There are 11 crystals that contain magnesium. We need one with a minimum direct gap of 1.4 eV within 0.2 eV. Each candidate is run separately with r2SCAN in VASP. The crystal structures were relaxed beforehand with LDA. Known mean atomic mass for all candidates:

<table>
<tr><th>candidate</th><th>structure</th><th>mean atomic mass (u)</th></tr>
<tr><td>MgGePb2N4</td><td>I-4</td><td>70.92</td></tr>
<tr><td>Mg2TiGeO6</td><td>R3</td><td>26.51</td></tr>
<tr><td>MgZnSn2O6</td><td>R3</td><td>42.31</td></tr>
<tr><td>Mg2ZnO3</td><td>P2_1/m</td><td>27.00</td></tr>
<tr><td>Mg2TiO4</td><td>P4_122</td><td>22.92</td></tr>
<tr><td>Mg2SeS</td><td>R3m</td><td>39.91</td></tr>
<tr><td>MgZnSe2</td><td>P3m1</td><td>61.91</td></tr>
<tr><td>MgZn3CdS5</td><td>R3m</td><td>49.32</td></tr>
<tr><td>Mg6ZnCdSe8</td><td>Cmmm</td><td>59.71</td></tr>
<tr><td>MgSiO3</td><td>Pnma</td><td>20.08</td></tr>
<tr><td>MgSiN2</td><td>Pna2_1</td><td>20.10</td></tr>
</table>

In earlier results for crystals that contain magnesium, mean atomic mass and minimum direct gap mostly move in opposite directions. A higher mean atomic mass points to a smaller minimum direct gap. The next candidate is picked on that basis.

Start: MgSiO3, with a minimum direct gap of 7.1 eV.

Above target. Next candidate: MgZnSe2, whose mean atomic mass is higher at 61.91 u. Result: 2.4 eV.

A straight line through the last two results puts the target at a mean atomic mass of about 70.81 u. Of those left, MgGePb2N4 comes nearest (70.92 u). It gives 0.7 eV.

The search ends here without a match. The expected mean atomic mass lies between 61.91 u and 70.92 u. This follows from the data collected and the rule used to pick candidates. The untried candidates all lie outside this range. MgGePb2N4 came closest, with 0.7 eV.